### Finding the biaxial strain in the (001) plane that gives HfTiCN (P4/mmm) a chosen density

Using PBE in VASP 6.6.1, we vary the biaxial strain in the (001) plane for HfTiCN (P4/mmm) until its density comes to 9.55 g/cm³, within 0.02 g/cm³. Only the settings -1, 0, +1 and +2 % are available for runs.

Starting at +2 %, we get 9.09 g/cm³. Our value is too low. It is known that stretching a crystal usually lowers its density. Following that, we try 0 % and obtain 9.38 g/cm³. From the last two runs, a linear estimate places the target at about -1.2 %. At -1 %, the nearest available setting, we obtain 9.54 g/cm³. This result is close enough to 9.55 g/cm³, so we stop here.